This search looks for the biaxial strain in the (001) plane that brings the density of GaHO2 (Pmn2_1) to 5.33 g/cm³, to within 0.01 g/cm³, using r2SCAN in VASP. Runs are available at -1, 0, +1 and +2 % and at no other settings.

The search begins at 0 %, where the result is 5.40 g/cm³. So far the result is too high. Physics offers a guide here: stretching a crystal usually lowers its density. Following that hint, the next run uses +1 % and yields 5.33 g/cm³. With that, the target of 5.33 g/cm³ is met within the tolerance, and two runs turned out to be enough.